Tuning the density of MnGaPd2 (Heusler) by pressure

To find the pressure at which MnGaPd2 (Heusler) had a density of 10.14 g/cm³, within 0.05 g/cm³, a series of r2SCAN calculations was run in VASP. Only the settings 0, 5, 10 and 20 GPa were available for the runs.

At 0 GPa, the first run gave 9.58 g/cm³. Because pressure raises the density, and the value obtained so far was too low, the appropriate next setting was 5 GPa. It gave 9.87 g/cm³. A straight line through the last two runs reached the target at about 9.7 GPa. The nearest available setting was 10 GPa, which gave 10.13 g/cm³. Since this fell within the tolerance, the search stopped after three runs.